We wish to know the strain along [0001] under uniaxial stress at which the density of Ta2GaC (P6_3/mmc) comes to 12.983 g/cm³, give or take 0.004 g/cm³. Calculations with PET-MAD-S 1.6, carried out in UPET 0.3.1, will settle the question. We are restricted to the settings -1, -0.5, 0, +0.5 and +1 %, since runs are possible at these and at no others.

A first calculation at -1 % yields 13.070 g/cm³.

It is known that stretching a crystal usually lowers its density. With the present result too high, that points us towards 0 %, and the calculation there gives 13.032 g/cm³.

A straight line through the last two runs reaches the target at about +1.29 %. The nearest available setting is +1 %, which gives 12.986 g/cm³.

That result is close enough to the target of 12.983 g/cm³, and the search ends after three runs.